**Search over biaxial strain in the (010) plane for a set in-plane stress of Zn2SiGeN4 (Pc)**

The question is which biaxial strain in the (010) plane brings the in-plane stress of Zn2SiGeN4 (Pc) to -9.58 GPa, within 1.00 GPa. Calculations with PBEsol in VASP answer it. Runs are possible only at -3, -1.5, +1.5 and +3 %.

Starting at +3 % yields 11.01 GPa. The value so far is too high. It is known that more stretching needs more tensile stress. This points to -1.5 %. The run there gave -6.20 GPa. A straight line through the last two runs reaches the target near -2.4 %. The nearest available setting is -3 %. It gives -12.75 GPa. No available setting hits -9.58 GPa within the tolerance. The target lies between the results for -3 % and -1.5 %. The closest is -3 %, with -12.75 GPa. Interpolating linearly between -3 % and -1.5 % gives about -2.3 %.